## A wanted band gap within a set of crystals with the zinc-blende structure

Using CP2K with revPBE+D3(BJ), we calculate the band gap of one candidate at a time until one of the 11 crystals with the zinc-blende structure comes within 0.08 eV of 2.26 eV.

Before starting, it helps to look at what is already known. The volume per atom of each candidate has been calculated before and is given below.

| candidate | volume per atom (Å³) |
|---|---|
| CdS | 24.974 |
| GaAs | 22.600 |
| ZnO | 12.106 |
| CdTe | 34.145 |
| AlSb | 28.402 |
| ZnSe | 22.381 |
| AlAs | 22.114 |
| BN | 5.801 |
| PbTe | 47.299 |
| ZnS | 19.116 |
| InAs | 28.370 |

For crystals with the zinc-blende structure, earlier results give a useful rule: the volume per atom and the band gap mostly move in opposite directions, so a larger volume per atom points to a smaller band gap. We let this guide the search. We start with AlSb. Its band gap is 1.28 eV. Too low. We therefore choose ZnS, with a smaller volume per atom of 19.116 Å³, and obtain 2.32 eV. This crystal is the one we were looking for, since its result lies within the tolerance of the target.